This search looks for the biaxial strain in the (0001) plane at which Ga3InSb4 (P3m1) has a volume per atom of 30.3 Å³, within 0.1 Å³. Each run uses PBEsol+D3(BJ) in GPAW 26.7.0. Runs are available only at -3, -1.5, 0, +1.5 and +3 %.

The first setting is 0 %. It gives 28.9 Å³. The last result was too low. The next setting was chosen on the side indicated by a known effect. That effect is that stretching a crystal usually gives it more volume. With +3 %, the value is 30.3 Å³. This value lies close enough to the target of 30.3 Å³. The search is complete.